This search looks among 10 crystals of space group P1 for a band gap of 3.819 eV within 0.200 eV. Each candidate is calculated in turn with LDA in GPAW 26.7.0.

Each candidate's formation energy, taken from earlier calculations, appears in the following table.

| candidate | formation energy (eV/atom) |
|---|---|
| GaSiGe2 | 0.17 |
| CsZnBAsPO8 | -2.20 |
| Si3GeSe4S4 | -0.48 |
| SrCa3Zn2W2O12 | -2.83 |
| SiGe3Se4S4 | -0.37 |
| Mg3ZnTeSe3 | -0.99 |
| HfSi2GeN4O2 | -1.68 |
| Al2In10Sb10AsP | -0.11 |
| Mg4SiGe3N8 | -1.01 |
| Al2In4B2Sb3As5 | 0.03 |

Guiding the choice is a rule from earlier results for crystals of space group P1: as formation energy rises, band gap mostly falls. The first candidate is Mg4SiGe3N8, with a band gap of 3.376 eV. The value lies below the target. A candidate with a lower formation energy is needed. HfSi2GeN4O2, at -1.68 eV/atom, gives 3.519 eV. Since the result is too low, CsZnBAsPO8 is chosen next for its lower formation energy of -2.20 eV/atom, and it gives 4.055 eV. Closest so far is CsZnBAsPO8, at 4.055 eV. Based on the results and the search rule, the wanted formation energy lies between -2.20 eV/atom and -1.68 eV/atom, but none of the candidates still untried falls there. The search is therefore closed without a match.